Matching a desired change in volume per atom within a set of indium-doped crystals

Among 13 indium-doped crystals, I looked for one with a change in volume per atom of 4.7 % within 0.2 %, calculating the change in volume per atom with MACE-MPA-0+D3(BJ) in MACE for one candidate at a time.

From earlier calculations, I compiled the distance to the site's neighbours of all candidates, as listed below.

| candidate | crystal structure | defect | mean distance to neighbours (Å) |
|---|---|---|---|
| MgGa2O4 | spinel | In-doped, cell of 28 atoms | 2.06 |
| Mg2ZnO3 | P-3m1 | In-doped, cell of 24 atoms | 2.19 |
| ZrSe2 | CdI2 type | In-doped, cell of 27 atoms | 2.78 |
| HfSnSe4 | P-3m1 | In-doped, cell of 24 atoms | 2.76 |
| TiSnO4 | I-4m2 | In-doped, cell of 30 atoms | 2.15 |
| ZnHg2Te3 | C2 | In-doped, cell of 24 atoms | 2.84 |
| Zn2SiO4 | I-42d | In-doped, cell of 28 atoms | 2.05 |
| W2Mo2Se3S5 | Cm | In-doped, cell of 24 atoms | 2.60 |
| WMoSe2S2 | P3m1 | In-doped, cell of 24 atoms | 2.64 |
| W2Mo2TeSe7 | P3m1 | In-doped, cell of 36 atoms | 2.71 |
| ZnCd2Te2S | P3m1 | In-doped, cell of 24 atoms | 2.81 |
| CdGeAs2 | I-42d | In-doped, cell of 32 atoms | 2.61 |
| Si3Ge3N8 | P-6 | In-doped, cell of 28 atoms | 2.06 |

For indium-doped crystals, previous results indicate that the change in volume per atom is mostly smaller when the distance to the site's neighbours is larger. This guided my selection. I started the search with In-doped Si3Ge3N8, whose change in volume per atom came out as 3.1 %. That is too low. Moving to a smaller distance to the site's neighbours, I calculated In-doped Zn2SiO4, whose distance to the site's neighbours is 2.05 Å, and found 4.8 %. With this result inside the tolerance, I identified this crystal as the one sought.